## Biaxial strain in the (001) plane as a handle on the strain normal to the plane of Si2Ge3Sn (Imm2)

The goal is a strain normal to the plane of -2.7 %, within 0.3 %, for Si2Ge3Sn (Imm2). The setting to adjust is the biaxial strain in the (001) plane, and each run uses SevenNet-0 in SevenNet. Keep in mind that calculations are possible at -2.4, -1.2, +1.2 and +2.4 % only.

We start at -1.2 % and obtain 1.4 %. So far the result is too high, and it is known that a crystal that is stretched in a plane usually gets thinner across it. The search therefore continues with +1.2 % and obtains -1.3 %. Next, a linear estimate from the last two runs gives about +2.4 %, so the run is made at +2.4 %. It gives -2.6 %. With this, the result is within the tolerance and we stop after three runs.